Searching sheets that contain selenium for a target ionisation energy

We search 8 sheets that contain selenium for an ionisation energy of 6.077 eV within 0.020 eV, running PBEsol+D3(BJ) in SIESTA for one candidate after another.

For each candidate, the mean nearest-neighbour distance is already known from previous calculations:

```
candidate,form,mean nearest-neighbour distance (Å)
BiSbTe2Se,2 layers,2.99
SiGeSn2Se6S2,single layer,2.50
GaSe,"turned 180°, Se over Ga",2.45
SiGeSn2Se4S4,single layer,2.46
Bi2Se3,3 layers,2.90
SnSe2,2 layers,2.73
SiGeSn2Se2S6,single layer,2.43
SiGeSn2Se8,single layer,2.56
```

The choice of candidate follows a trend seen in earlier results for sheets that contain selenium: a larger mean nearest-neighbour distance mostly comes with a lower ionisation energy.

We start with SnSe2. Its ionisation energy comes out as 5.866 eV. Too low. The next candidate, SiGeSn2Se8, has a smaller mean nearest-neighbour distance of 2.56 Å and gives 5.653 eV. Contrary to the rule of thumb, SiGeSn2Se8 moved the result away from the target. The mean nearest-neighbour distance alone does not decide. Since the value is too low, we choose SiGeSn2Se2S6, whose mean nearest-neighbour distance is smaller at 2.43 Å. The result is 6.072 eV. It is the crystal that was looked for, found after three runs.